Matching a required defect formation energy within selenium vacancies in crystals that contain sulfur

Candidates are taken from 10 selenium vacancies in crystals that contain sulfur and calculated one by one with UPET 0.3.1 at the PET-MAD-S 1.6+D3(BJ) level, until one has a defect formation energy within 0.07 eV of 2.61 eV. The outward shift of the neighbours of each candidate is known from earlier calculations:

\begin{tabular}{lrrr}
\hline
candidate & crystal structure & defect & mean outward shift of neighbours (Å) \\
\hline
WMoSe2S2 & P3m1 & Se vacancy (next to 3 W), cell of 23 atoms & 0.02 \\
Al4TeSe2S & P3m1 & Se vacancy (site 1 of 2), cell of 31 atoms & -0.27 \\
Ga2SeS & P3m1 & Se vacancy (site 1 of 2), cell of 31 atoms & -0.26 \\
Sn2SeS3 & P3m1 & Se vacancy, cell of 23 atoms & 0.02 \\
Zn2SeS & R3m & Se vacancy, cell of 27 atoms & -0.34 \\
WSeS & P-6m2 & Se vacancy, cell of 23 atoms & -0.08 \\
SnSeS & P3m1 & Se vacancy (site 1 of 4), cell of 35 atoms & 0.07 \\
WMo3Se4S4 & Cm & Se vacancy (site 2 of 4), cell of 23 atoms & 0.00 \\
Mo4Te2Se3S3 & Pm & Se vacancy (site 1 of 3), cell of 23 atoms & 0.05 \\
PtSnSe2S2 & P2/m & Se vacancy, cell of 23 atoms & 0.09 \\
\hline
\end{tabular}

Earlier results for selenium vacancies in crystals that contain sulfur show that those with a larger outward shift of the neighbours mostly have a lower defect formation energy. This guides the choice of candidates. The first candidate is the Se vacancy in Zn2SeS. Its defect formation energy is 3.51 eV. Since the value is above the target, the Se vacancy in WSeS is chosen for its larger outward shift of the neighbours (−0.08 Å). Result: 3.17 eV. The value is too high. The Se vacancy in WMoSe2S2, whose outward shift of the neighbours is larger at 0.02 Å, is calculated next and gives 3.22 eV. The Se vacancy in WMoSe2S2 does not follow the rule of thumb: its result lies further from the target. Outward shift of the neighbours alone does not determine the outcome. Since the value is above the target, the Se vacancy in PtSnSe2S2 is chosen for its larger outward shift of the neighbours (0.09 Å). Result: 2.12 eV. Linear estimate from the last two results: outward shift of the neighbours ≈ 0.06 Å. Nearest remaining candidate: the Se vacancy in Mo4Te2Se3S3 (0.05 Å), result 2.63 eV. This is the crystal being searched for, and the search ends.